**Looking for a target electron affinity among films with (0001) faces**

We are looking for a crystal among 8 films with (0001) faces with an electron affinity of 1.4 eV, give or take 0.1 eV. Each candidate is calculated in turn with rSCAN in VASP 6.6.1. The structures used here come from an earlier relaxation with PBEsol. From previous calculations, we already know the band gap of every candidate. They are listed below.

| candidate | crystal structure | film | band gap (eV) |
|---|---|---|---|
| SiO2(0001) | P3_221 | 10.9 Å | 4.3 |
| GeO2(0001) | P3_221 | 9.5 Å | 4.0 |
| Si2SO3(0001) | – | 7 Å, S at the surface | 3.4 |
| Si2SeO3(0001) | – | 7 Å, Se at the surface | 2.8 |
| In2S3(0001) | R-3c | 11.7 Å | 1.2 |
| Ga2O3(0001) | R-3c | 13.5 Å | 3.5 |
| Al2O3(0001) | R-3c | 10.8 Å | 5.6 |
| Sc2O3(0001) | P-3m1 | 22.2 Å | 4.1 |

To choose among the candidates, we lean on earlier results for films with (0001) faces. In those, a larger band gap mostly came with a smaller electron affinity. Starting with SiO2(0001), we get 4.4 eV. That is too high. The next candidate, Al2O3(0001), has a larger band gap (5.6 eV) and gives 1.4 eV. The result falls inside the tolerance, so this crystal is the one we were after.